The goal is the biaxial strain in the (111) plane at which PbS (rock salt) has a mean nearest-neighbour distance of 2.909 Å, to within 0.002 Å. Each run uses LDA in VASP 6.6.1. The choice of setting is limited to -2, -1, 0, +1 and +2 %.

The first run, at +1 %, gives 2.933 Å. The value so far is too high. Since stretching a crystal usually moves its atoms apart, the next setting is -1 %. It gives 2.917 Å. By a linear estimate, the target lies at about -2.0 %. The closest available setting is -2 %, and it gives 2.909 Å. That is within the tolerance, so no further run is needed. Total: three runs.